### Which of the crystals that contain zirconium has the wanted formation energy

Which of 13 crystals that contain zirconium has a formation energy of -1.24 eV/atom, within 0.10 eV/atom? The formation energy is calculated with PBEsol in VASP, one candidate at a time.

For each candidate, the volume per atom is already known from previous calculations:

| candidate | structure | volume per atom (Å³) |
|---|---|---|
| Zr4Hf2B5C | P3m1 | 13.870 |
| ZrTiGe | Cmcm | 17.869 |
| BaSrZrNbO6 | Pmmm | 13.796 |
| ZrHfSiSnSe8 | Pmmm | 24.900 |
| Zr2HfSiO8 | P2/m | 11.422 |
| ZrTi2GeO8 | Cm | 11.901 |
| ZrNbN | P3m1 | 14.559 |
| BaZrSe3 | P6_3/mmc | 27.148 |
| Zr2Hf2Nb2C3N3 | Pm | 11.574 |
| MgZr4GeC2 | P-6m2 | 17.412 |
| ZrTi2N2O | I4mm | 10.335 |
| ZrTaVN3 | P-6 | 10.862 |
| MgZr2Hf | Pmm2 | 21.864 |

Earlier data on crystals that contain zirconium show a tendency that helps here. Those with a larger volume per atom mostly also have a higher formation energy, and the next candidate is chosen accordingly.

First calculated is ZrTi2GeO8, and the result is -2.86 eV/atom. That is too low, so the next candidate has a larger volume per atom: MgZr2Hf, with 21.864 Å³. It gives 0.09 eV/atom. The last two points, on a straight line, reach the target at a volume per atom near 17.372 Å³. The nearest candidate still untried is MgZr4GeC2 (17.412 Å³), which gives -0.70 eV/atom. Joining the last two results by a straight line, the target falls at a volume per atom of roughly 14.369 Å³. Among those left, ZrNbN with 14.559 Å³ is nearest, and its result is -1.17 eV/atom. The search ends with this crystal, after four runs.